# Biaxial strain in the (0001) plane as a control on the strain normal to the plane of Zn4SeS3 (P3m1)

At which biaxial strain in the (0001) plane does the strain normal to the plane of Zn4SeS3 (P3m1) come to -1.2 %, within 0.1 %? Calculations with PBE in VASP are used to answer this. The available settings were limited to -2, -1, +1 and +2 %.

At -1 %, the first run yields 0.6 %. With the value too high, the choice of the next setting follows from the fact that a crystal that is stretched in a plane usually gets thinner across it. It is +1 %, with a result of -0.6 %. The last two runs, joined by a straight line, point to about +2.0 %. The run is made at +2 %, the nearest available setting, with a result of -1.2 %. With this value inside the tolerance, the search stops after three runs.